**A search of crystals with the rock-salt structure for a given maximum zone-centre phonon frequency without LO shift**

Exercise: which of 9 crystals with the rock-salt structure has a maximum zone-centre phonon frequency without LO shift of 126.00 cm⁻¹, within 5.00 cm⁻¹? The maximum zone-centre phonon frequency without LO shift is calculated one candidate at a time with PBEsol in VASP.

From earlier calculations, the candidates have the following bulk modulus:

| candidate | bulk modulus (GPa) |
|---|---|
| SiGe | 92.3 |
| EuTe | 40.1 |
| CsBr | 12.6 |
| GaAs | 82.9 |
| LaBi | 53.0 |
| AgI | 47.1 |
| VN | 344.8 |
| InSb | 56.9 |
| MgTe | 50.4 |

In earlier results for crystals with the rock-salt structure, crystals with a higher bulk modulus mostly have a higher maximum zone-centre phonon frequency without LO shift. This rule, which applies to crystals with the rock-salt structure, directs the search.

For InSb, the first candidate, the calculation gives 107.75 cm⁻¹. The result falls short of the target. We therefore choose GaAs, whose bulk modulus is higher (82.9 GPa), and obtain 127.93 cm⁻¹. The condition is satisfied, and the search is complete after two runs.